We want the biaxial strain in the (100) plane at which Ga4SbAs2P (Pm) has a mean nearest-neighbour distance of 2.4678 Å. A deviation of up to 0.0010 Å is acceptable. The calculations use PET-OMat-S in UPET 0.3.1. Only the settings -1.5, -1, -0.5 and 0 % are available for the calculations.

A first calculation at -1 % yields 2.4586 Å. The value so far is too low. We know that stretching a crystal usually moves its atoms apart. This tells us which side to search. The next setting is 0 %, and it gives 2.4705 Å. The target is enclosed by the runs at -1 % and 0 %. A run at -0.5 %, inside this range, gives 2.4647 Å. Look at the neighbouring settings -0.5 % and 0 %. Their results bracket 2.4678 Å. Both miss the tolerance. The best available choice is 0 %, at 2.4705 Å. Interpolating linearly gives an estimate of about -0.23 %.